Selection of a crystal from films that contain selenium by its ionisation energy

An ionisation energy of 6.044 eV, with a tolerance of 0.050 eV, is to be found among 9 films that contain selenium. Each candidate is calculated separately with PBE in GPAW 26.7.0. Earlier calculations provide mean nearest-neighbour distance for all candidates, as summarised below.

```
candidate       crystal structure                    film  mean nearest-neighbour distance (Å)
Zn2SeS(11-20)                   –   8 Å, S at the surface                                 2.33
Pb5Se4S(100)                 Immm                   4.4 Å                                 2.82
Cd2SeS(11-20)                P3m1                   6.4 Å                                 2.54
HgSe(10-10)                P3_221                  12.4 Å                                 2.50
GeSe2(010)                   Fdd2                  16.1 Å                                 2.40
PbSe(110)               rock salt                   4.4 Å                                 2.85
Ca2TeSe(11-20)               R-3m                   4.4 Å                                 2.85
ZnSe(11-20)                     –  8 Å, Se at the surface                                 2.42
BiSeI(010)                   Pnma                   4.2 Å                                 2.75
```

The choice was guided by a trend seen in earlier results for films that contain selenium: a larger mean nearest-neighbour distance mostly comes with a lower ionisation energy.

1. For GeSe2(010), taken as the first candidate, 5.733 eV is obtained.
2. As the result is below the target, Zn2SeS(11-20) was chosen next for its smaller mean nearest-neighbour distance (2.33 Å). This gives 6.044 eV.

This is therefore the crystal that was being looked for, with the target of 6.044 eV met within tolerance.